## Searching crystals of space group I4mm for a chosen density

The task is to find a crystal with a density of 11.30 g/cm³, within 0.20 g/cm³. There are 15 crystals of space group I4mm to choose from. We calculate them one by one with LDA in GPAW. For each candidate we already know the mean atomic mass:

| candidate | mean atomic mass (u) |
|---|---|
| VWO5 | 45 |
| ZrWO5 | 51 |
| TiTaNbC3 | 60 |
| ScAlInN3 | 38 |
| VSiGe | 51 |
| WSiGe | 95 |
| TaNbCrC3 | 60 |
| MoSiGe | 66 |
| In4Bi3Sb | 151 |
| BaTi2PbO6 | 54 |
| WSiO5 | 42 |
| ZrTiPb2O6 | 65 |
| SrPtGe3 | 100 |
| Na4Ag4TeSe2S | 70 |
| Mg3PbO4 | 43 |

Among crystals of space group I4mm, a higher mean atomic mass mostly goes with a higher density. Earlier results show this. It guides our choice.

First we calculate ZrTiPb2O6. Its density is 8.36 g/cm³. The value is below the target. Next comes WSiGe, whose mean atomic mass is higher at 95 u. The result is 11.34 g/cm³. So this is the crystal we were looking for.